Looking through crystals that contain aluminium for the right effective electron mass

Here the task was to find, among 16 crystals that contain aluminium, a crystal with an effective electron mass of 0.78 mₑ (tolerance 0.03 mₑ). We worked through them one by one with AM05 calculations in VASP. The geometries came from an earlier relaxation with PBE. The table below gave the minimum direct gap for every candidate, taken from earlier calculations.

| candidate | structure | minimum direct gap (eV) |
|---|---|---|
| LaYAl2O6 | Imm2 | 4.1 |
| AlIn2N3 | P3m1 | 0.3 |
| YScAl2O6 | Imm2 | 3.8 |
| Sc5AlN6 | P31m | 0.7 |
| YAl4N5 | Immm | 1.8 |
| ScAl2In3N6 | P31m | 1.3 |
| LuYAl2O6 | Imm2 | 4.5 |
| AlIn5P6 | Cm | 0.8 |
| Al4GaAs5 | Imm2 | 1.4 |
| AlIn4P5 | Imm2 | 0.9 |
| LuYAl2O6 | P4/mmm | 3.5 |
| La2YAl3O9 | Cmmm | 3.4 |
| AlGa2B2P5 | R3m | 0.7 |
| LuYAl2O6 | P-3m1 | 3.8 |
| AlB5P6 | Cm | 1.3 |
| AlGa2As3 | Cm | 0.5 |

We relied on a trend from earlier results for crystals that contain aluminium: a larger minimum direct gap mostly came with a larger effective electron mass. First up was AlGa2As3. Its effective electron mass was 0.03 mₑ. With the result below the target, we chose LuYAl2O6 (P4/mmm), which had a larger minimum direct gap at 3.5 eV, and got 0.46 mₑ. Since the result was below the target, we moved to a larger minimum direct gap and took LuYAl2O6 (Imm2) (4.5 eV), which gave 0.78 mₑ. That matched 0.78 mₑ, which made this the crystal we had been after.